### Searching crystals that contain oxygen for a target volume per atom

Using MACE-MPA-0+D3(BJ) in MACE, candidates from 16 crystals that contain oxygen are calculated one after the other until one has a volume per atom within 0.300 Å³ of 10.714 Å³. Known mean atomic mass for all candidates:

| candidate | mean atomic mass (u) |
|---|---|
| NaAg3C2O6 (P-3m1) | 38.88 |
| NaTaO3 (Cmcm) | 50.39 |
| BaP2H4O4 (Ccce) | 24.30 |
| MgSnO3 (R-3) | 38.20 |
| MgHfO3 (Cmcm) | 50.16 |
| Si2GeSnO8 (Cmm2) | 31.29 |
| Bi2IBrO2 (P4mm) | 109.46 |
| HfSiGeSnO8 (Pm) | 43.83 |
| LiInO2 (P4_12_12) | 38.44 |
| Zr2SiPbO8 (I-4) | 45.48 |
| TaNO (C2/m) | 70.32 |
| BaTi2SnO6 (P4/mmm) | 44.78 |
| Sb2O3 (Fd-3m) | 58.30 |
| Ba2ScTaO6 (P4/mmm) | 59.66 |
| Hf2TiGeO8 (P1) | 50.46 |
| La2ZnPbO6 (P4/mmm) | 64.64 |

Among crystals that contain oxygen, a higher mean atomic mass has mostly gone with a larger volume per atom in earlier results, so the choice is made with that in mind.

Starting with TaNO, the result is 13.677 Å³. Above target, so the next pick is Hf2TiGeO8, whose mean atomic mass, 50.46 u, is lower. Result: 10.722 Å³. Close enough to 10.714 Å³. This crystal is the one, found after two runs.